Matching a wanted effective electron mass among crystals of three elements

Which of 10 crystals of three elements has an effective electron mass of 0.500 mₑ, within 0.020 mₑ? We calculate the effective electron mass for one candidate at a time, with WC in Quantum ESPRESSO. Before these calculations, all structures had been relaxed with PBEsol.

The minimum direct gap of each candidate is known from earlier calculations:

| candidate | structure | minimum direct gap (eV) |
|---|---|---|
| CsInS2 | R-3m | 1.9 |
| InAlSb2 | R3m | 0.3 |
| Hf2Pb3O7 | I4/mmm | 2.0 |
| MgCd2Te3 | P3m1 | 1.0 |
| BaHfS3 | P4mm | 0.9 |
| LiInO2 | I4_1/amd | 2.5 |
| BaBrF | P4/nmm | 4.7 |
| BaClF | P4/nmm | 5.2 |
| LuNbO4 | P2_1 | 2.9 |
| BaIF | P4/nmm | 3.7 |

Earlier results show that for crystals of three elements the minimum direct gap and the effective electron mass mostly rise together: a larger minimum direct gap, a larger effective electron mass. The choice follows this rule. Run 1, InAlSb2: 0.028 mₑ. The value falls short, so we choose a larger minimum direct gap. CsInS2, with 1.9 eV, gives 0.204 mₑ. A straight line through the last two results puts the target at a minimum direct gap of about 4.6 eV. Of the remaining candidates, BaBrF comes nearest (4.7 eV) and gives 0.509 mₑ. With the target, 0.500 mₑ, met, this is the crystal sought. The search ends after three runs.